I now ask what pressure brings the minimum direct gap of Ba2LaTaO6 (R-3) to 3.936 eV, allowing a tolerance of 0.004 eV. To find out, I carried out a series of PBE calculations in VASP 6.6.1. Calculations are available only at the following settings: 0, 4, 8 and 16 GPa.

I started the search at 0 GPa, where the value comes out as 3.753 eV. I began at one end of the range of settings, and the result there was too low. All remaining candidates lie on the opposite side, so the second run uses 4 GPa. It gives 3.847 eV. A straight line through the last two runs reaches the target at about 7.8 GPa. The nearest available setting is 8 GPa, and there I obtain 3.930 eV. That step was in the right direction but too short. The next run, further on at 16 GPa, gives 3.939 eV. This meets the target of 3.936 eV within the tolerance, which concludes the search.